Calculations with PBEsol in Quantum ESPRESSO 7.5 are used to determine the strain along [001] under uniaxial stress at which PbTiO3 (P4mm) has a phonon-limited hole mobility at 300 K across the stress of 114.19 cm²/(V s), to within 1.00 cm²/(V s). Mobilities combine HSE06 bands (VASP) with GGA electron–phonon couplings (Quantum ESPRESSO). It should be kept in mind that the calculations were restricted to -4.5, -3, -1.5 and 0 %.

The first run, at -3 %, gives 107.11 cm²/(V s). The value is too low, but with only one point the direction is unclear. A run at -1.5 % gives 99.44 cm²/(V s). A straight line through the last two runs reaches the target at about -4.4 %. The nearest available setting is -4.5 %, which gives 114.07 cm²/(V s). The value falls within the tolerance, and the search stops here, having used three runs.